**A crystal with the wanted minimum direct gap among crystals of space group I-42m**

Using PBEsol in the unnamed code, we calculate the minimum direct gap of 14 crystals of space group I-42m one by one until one reaches 0.419 eV within 0.100 eV. The formation energy of each candidate is known from earlier calculations:

```json
[
  {"candidate": "Ca2AlAgTe4", "formation energy (eV/atom)": -0.778},
  {"candidate": "BaSrZr2O6", "formation energy (eV/atom)": -3.369},
  {"candidate": "CdCu2SiTe4", "formation energy (eV/atom)": -0.133},
  {"candidate": "BaZr2PbO6", "formation energy (eV/atom)": -2.948},
  {"candidate": "LaAl2BiO6", "formation energy (eV/atom)": -2.772},
  {"candidate": "BaNa2SiS4", "formation energy (eV/atom)": -1.349},
  {"candidate": "BaNa2SiTe4", "formation energy (eV/atom)": -0.828},
  {"candidate": "Al4SbAsP2", "formation energy (eV/atom)": -0.390},
  {"candidate": "Mg2AlAuTe4", "formation energy (eV/atom)": -0.517},
  {"candidate": "BaNa2SiSe4", "formation energy (eV/atom)": -1.164},
  {"candidate": "LaYGa2O6", "formation energy (eV/atom)": -2.733},
  {"candidate": "SrAl2SnO6", "formation energy (eV/atom)": -2.536},
  {"candidate": "Mg2GaAuS4", "formation energy (eV/atom)": -0.909},
  {"candidate": "CdAg2SiS4", "formation energy (eV/atom)": -0.466}
]
```

In earlier results for crystals of space group I-42m, the minimum direct gap is mostly smaller where the formation energy is higher. This is used to pick candidates.

The first calculation, for Al4SbAsP2, gives 0.967 eV. This is too high, so next is a crystal with a higher formation energy: CdCu2SiTe4, with -0.133 eV/atom. It gives 0.387 eV. CdCu2SiTe4 gives 0.387 eV, which meets the target of 0.419 eV. Total: two runs.